Target: a band gap of 1.8 eV, within 0.1 eV. Candidates: 12 crystals that contain antimony. Method: HSE12 in VASP, one candidate per run. Structural relaxation was done in advance, with r2SCAN.

Candidates, with their mean atomic mass as already known:

| candidate | structure | mean atomic mass (u) |
|---|---|---|
| GaSbO4 | C2/m | 42.58 |
| NaLi2Sb | Heusler | 39.66 |
| Ga4In2Sb3As3 | P3m1 | 91.55 |
| NaMgSb | P4/nmm | 56.35 |
| SiSnPb2Sb4 | I-4 | 131.03 |
| RbMgSb | P4/nmm | 77.18 |
| YSb | rock salt | 105.33 |
| CsMgSb | P4/nmm | 92.99 |
| B3Sb2As | P3m1 | 58.48 |
| Ga2In5Sb7 | R3m | 111.85 |
| KMgSb | P4/nmm | 61.72 |
| Al2Ga4Sb3As3 | P3m1 | 76.91 |

For crystals that contain antimony, earlier results link a higher mean atomic mass to a smaller band gap in most cases. Candidates are chosen with this in mind.

First, CsMgSb is calculated. Result: 1.5 eV.

This is too low, so the next candidate has a lower mean atomic mass: RbMgSb, with 77.18 u. It gives 1.8 eV.

The search ends with this crystal.